### Matching a wanted density among crystals of space group C2/m that contain germanium

Which of 9 crystals of space group C2/m that contain germanium has a density of 8.15 g/cm³, to within 0.10 g/cm³? We calculate the density with PET-OMat-S in UPET, one candidate at a time. For every candidate the mean atomic mass is known beforehand, and we list it below.

| candidate | mean atomic mass (u) |
|---|---|
| Ge3Sn2Te5 | 109.33 |
| WSi2GeO8 | 36.72 |
| Si3GeO8 | 23.74 |
| Ge4Sn3Te7 | 109.99 |
| Pt4SiGe | 146.84 |
| Ge4Sn3S7 | 62.22 |
| Ge4Sn3Se7 | 85.67 |
| ZrSi2GeO8 | 29.00 |
| Ge3Sn2S5 | 61.56 |

For crystals of space group C2/m that contain germanium, earlier results suggest that mean atomic mass and density mostly rise together. A candidate with a higher mean atomic mass is therefore likely to have a higher density, and we choose accordingly. Starting with Ge3Sn2Te5, we obtain 6.18 g/cm³. Too low, then, and so the next candidate should have a higher mean atomic mass. We take Pt4SiGe (146.84 u) and find 14.86 g/cm³. A linear estimate from the last two results points to a mean atomic mass of about 117.84 u. Of those left, Ge4Sn3Te7 is nearest at 109.99 u. It gives 6.19 g/cm³. After three runs, the search ends without a match. Taken together, the results so far and the rule that guided the search place the wanted crystal at a mean atomic mass between 109.99 u and 146.84 u, yet none of the untried candidates falls in that range. The closest result was that of Ge4Sn3Te7, at 6.19 g/cm³.